The uniaxial stress of Fe2Co3Pt (P-3m1) as a function of strain along [0001] under uniaxial stress

We ask at which strain along [0001] under uniaxial stress the uniaxial stress of Fe2Co3Pt (P-3m1) reaches 3.50 GPa, within 0.80 GPa. EAM calculations in LAMMPS answer this. Calculations are available only at -2.4, -1.2, +1.2 and +2.4 %.

The search begins at −2.4 %, with a result of −8.97 GPa.

So far the value is too low. The next setting is +1.2 %, chosen because more stretching needs more tensile stress. It gives 3.55 GPa. This is within the tolerance of the target, so the search stops.